For Na4LiBr5 (I4/mmm), the mean nearest-neighbour distance depends on strain along [001] under uniaxial stress. The aim is a value of 2.910 Å, within 0.001 Å. The calculations are done with PBE in the unnamed plane-wave code. The settings at which a calculation may be performed are restricted to -1, -0.5, 0, +0.5 and +1 %.

At 0 %, the first run yields 2.897 Å. So far the result was too low. It is known that stretching a crystal usually moves its atoms apart. That pointed to +1 % as the next setting. The run gave 2.910 Å. This is within the tolerance. The search ends here.